## Finding the biaxial strain in the (0001) plane that gives MoS2 (P6_3/mmc) a chosen density

Here we look for the biaxial strain in the (0001) plane at which the density of MoS2 (P6_3/mmc) equals 5.206 g/cm³, within 0.010 g/cm³, based on PBE+D3(BJ) calculations in VASP. Runs are available only at the following settings: -2.4, -1.6, -0.8 and 0 %.

The search starts at 0 %, which gives 5.132 g/cm³. Going to -1.6 % is the natural next step, because the value is too low and stretching a crystal usually lowers its density. The run at -1.6 % gives 5.270 g/cm³. A straight line through the last two runs reaches the target at about -0.86 %. The nearest available setting is -0.8 %, which gives 5.201 g/cm³. The result lies within the tolerance, and the search is finished.